A series of PBEsol calculations in Quantum ESPRESSO 7.5 was undertaken to establish the share of Na replaced by K at which the mean nearest-neighbour distance of NaF (rock salt) lies within 0.0200 Å of 2.6571 Å. It should be noted that results can be obtained only at 0, 25, 50, 75 and 100 %.

The initial run was made at 0 % and produced 2.3226 Å. The starting setting was the most extreme one available. Its value fell short of the target. Settings on the far side do not exist, so the search moved the other way. With 25 %, the value is 2.4373 Å. On a straight-line estimate through the last two results, the target lies at about 73 %. The next run was therefore made at 75 %, the nearest possible setting, and gave 2.5895 Å. A linear estimate from the last two results places the target at about 97 %. The run was made at 100 %, the closest setting available, and yielded 2.6463 Å. This lies within the tolerance of the target, and the search is concluded after four runs.